# Screening crystals of space group Fm-3m that contain tin for a target elastic constant C44

Among 12 crystals of space group Fm-3m that contain tin, we search for one with an elastic constant C44 of 13.1 GPa, within 3.0 GPa. Candidates are calculated one at a time with MACE-MPA-0 in MACE.

From earlier calculations, the candidates have the following formation energies.

```
candidate  formation energy (eV/atom)
Sr2RuSnO6                     -2.0688
Cs2SnI6                       -1.0932
Ba2TiSnO6                     -2.7761
SrTi2SnO6                     -2.8306
Sr2ZrSnO6                     -2.8696
Zr6AlSnC2                     -0.5815
CaTi2SnO6                     -2.7915
Au3Sn                         -0.0354
Ba2SnPbO6                     -2.0743
BaTi2SnO6                     -2.7883
Ti2SnPbO6                     -2.3873
SrCaSn2O6                     -2.2832
```

The choice is guided by earlier results for crystals of space group Fm-3m that contain tin: where the formation energy is higher, the elastic constant C44 is mostly lower.

First, Sr2RuSnO6 is calculated: 61.8 GPa. The result is too high. Next is Zr6AlSnC2, whose formation energy is higher (-0.5815 eV/atom), giving 67.5 GPa. With Zr6AlSnC2, the result moved away from the target despite its formation energy. The formation energy is thus only a partial guide, and the search proceeds. Since the value exceeds the target, Au3Sn follows, with a higher formation energy (-0.0354 eV/atom) and a result of 14.7 GPa. With the target of 13.1 GPa met within tolerance, this crystal ends the search. In total, three runs were made.